Goal: the strain along [110] under uniaxial stress where BN (zinc blende)'s volume per atom comes to 5.841 Å³, within 0.010 Å³. Calculations are done with PBEsol in VASP. We can run the calculation at -3, -1.5, 0, +1.5 and +3 % only.

First run: 0 %. Result: 5.870 Å³. The current value is too high. Physics tells us that stretching a crystal usually gives it more volume. This points to -3 %, which gives 5.731 Å³.

The target lies between the results at -3 % and 0 %. So the next run is at -1.5 %, between them. It gives 5.801 Å³. No setting meets the target. The settings -1.5 % and 0 % are neighbours, and 5.841 Å³ lies between their results. Neither is close enough. The nearest is 0 %, which gives 5.870 Å³. Linear interpolation puts the target at about -0.6 %.